For Ge3C (P3m1), the aim is a mean nearest-neighbour distance of 2.134 Å, within 0.001 Å, by adjusting the biaxial strain in the (0001) plane. Each run is calculated with PBE in VASP 6.6.1. Calculations are available only at -1.6, -0.8, 0, +0.8 and +1.6 %.

At -0.8 %, the first run yields 2.140 Å.

The result is too high, and because stretching a crystal usually moves its atoms apart, the search moves to -1.6 %, where the value is 2.134 Å.

This is close enough to the target, and two runs suffice.